Determination of the pressure that yields a target Fermi velocity in AlIn (R-3m)

This section determines the pressure at which the Fermi velocity of AlIn (R-3m) equals 13.795 ×10⁵ m/s to within 0.040 ×10⁵ m/s, using PBEsol calculations in GPAW. Only the settings 0, 2, 4 and 8 GPa are accessible to the calculations.

A first calculation at 4 GPa gives 13.928 ×10⁵ m/s. As the result is too high and its dependence on the setting is not yet known, a second run follows at 0 GPa, which yields 13.509 ×10⁵ m/s. Linear estimation from the last two results places the target near 2.7 GPa. The closest setting available is 2 GPa, where the value is 13.709 ×10⁵ m/s. Between 2 GPa and 4 GPa, two neighbouring settings, the result passes through the target value of 13.795 ×10⁵ m/s, yet neither setting gives a result within the tolerance. 2 GPa is the closer of the two, with 13.709 ×10⁵ m/s. By linear interpolation, the target would be reached at about 2.8 GPa.